For H3SeC4 (P2_1/c), the pressure is varied until the minimum direct gap equals 2.250 eV within 0.009 eV. All runs use rVV10 in the unnamed code. No settings other than 0, 1, 2, 3 and 4 GPa are available for runs.

The first run is made at 0 GPa. Result: 2.329 eV. The result from the first run, made at one end of the settings, is too high. The search is thus confined to one side, and 1 GPa follows. The value obtained is 2.300 eV. A straight line through the two latest results meets the target at about 2.7 GPa. The setting 3 GPa is taken as nearest and gives 2.204 eV. A straight line through the last two runs reaches the target at about 2.0 GPa. The nearest available setting, 2 GPa, gives 2.250 eV. With this, the target of 2.250 eV is matched within the tolerance. The search ends here.